Which of 12 crystals of two elements has a bulk modulus of 127.8 GPa, within 10.0 GPa? The bulk modulus is calculated for one candidate at a time, with vdW-DF-C09 in SIESTA.

The following table gives the volume per atom of each candidate. All values come from earlier calculations.

```
candidate     structure  volume per atom (Å³)
MoS2               R-3m                17.010
TiS2          CdI2 type                18.159
CdSe        zinc blende                28.821
PtSe2         CdI2 type                20.529
IrO2               Pa-3                 9.608
FeNi3        Cu3Au type                10.646
BN             P6_3/mmc                 8.573
WO3              P6/mmm                15.120
HfZn2       cubic Laves                15.754
Ni3Pt        Cu3Au type                11.725
Cd2Si      antifluorite                21.803
RuO2               Pa-3                 9.397
```

Earlier results for crystals of two elements show a trend. Those with a larger volume per atom mostly have a lower bulk modulus. This guides the choice of the next candidate.

The search starts with CdSe, which gives 52.9 GPa. That is too low. Next comes a crystal with a smaller volume per atom: Cd2Si, at 21.803 Å³. It gives 66.2 GPa. The value is too low, so the search moves to a smaller volume per atom. TiS2 has 18.159 Å³, and its result is 48.3 GPa. The rule of thumb fails for TiS2. Other factors besides the volume per atom matter. The search continues. With the value too low, Ni3Pt follows, having a smaller volume per atom of 11.725 Å³. It gives 239.9 GPa. The two latest results on a straight line point to a volume per atom near 15.489 Å³. Of the remaining crystals, HfZn2 is closest, with 15.754 Å³. It gives 131.1 GPa. This is the crystal that was looked for. The search ends here.